The task is to find, among 9 crystals that contain antimony, one with a formation energy of 0.12 eV/atom, within 0.02 eV/atom. Candidates are calculated one by one with PW91 in VASP. Below is the volume per atom for each candidate, taken from earlier calculations.

```
candidate   structure  volume per atom (Å³)
WBiSb          Pmn2_1                25.726
GaInSb2        P4/mmm                26.213
Cu3AuSb4         P2/m                21.070
Bi5Sb3            R3m                35.201
Al2SbP            R3m                25.258
AlGa3SbAs3       Pmm2                25.131
V3Sb            Pm-3n                15.036
AlGa3SbP3        Pmm2                22.849
TaSbO5             Pm                14.136
```

In crystals that contain antimony, the formation energy is mostly higher where the volume per atom is larger. Earlier results show this, and we use it to choose. First candidate: Cu3AuSb4, giving 0.00 eV/atom. Too low. Next comes a crystal with a larger volume per atom, AlGa3SbP3 (22.849 Å³). Result: −0.38 eV/atom. For AlGa3SbP3 the value went the wrong way. The rule of thumb failed here. The volume per atom is not the only factor. The search continues. Since the result is too low, the next candidate has a larger volume per atom. This is GaInSb2, with 26.213 Å³. Its result: 0.11 eV/atom. GaInSb2 reaches the target with 0.11 eV/atom.